At which biaxial strain in the (0001) plane does the mean nearest-neighbour distance of LiNO3 (R-3c) reach 1.457 Å, within 0.001 Å? We answer this with calculations using PBE+D4 in CP2K 2026.2. The calculations can be done only at 0, +0.8, +1.6 and +2.4 %.

The first setting tried is 0 %. It yields 1.451 Å. The result so far is too low. We know that stretching a crystal usually moves its atoms apart. So the next run uses +0.8 %. It gives 1.454 Å.

Draw a straight line through the last two results. It meets the target near +1.60 %. The closest setting we can use is +1.6 %, which gives 1.457 Å. The result agrees with 1.457 Å within the tolerance. The search ends after three runs.

The next table collects the runs described so far. They are listed in the order they were made.

```
strain (%)	mean nearest-neighbour distance (Å)
0	1.451
0.8	1.454
1.6	1.457
```